Search over strain along [11-20] under uniaxial stress for a target transverse strain in CaCdGeP2 (P6_3mc)

Below, the strain along [11-20] under uniaxial stress is varied for CaCdGeP2 (P6_3mc) until its transverse strain lies within 0.07 % of 0.58 %. The calculations were done in VASP with PBEsol. Calculations are available only at the following settings: -2, -1, +1 and +2 %.

Starting at +1 %, we obtain -0.50 %. At this point the result is too low. It is known that a crystal that is stretched in one direction usually shrinks across it. The search therefore continues with -2 %, and the value becomes 0.62 %. This meets the target within the tolerance. In total the search took two runs.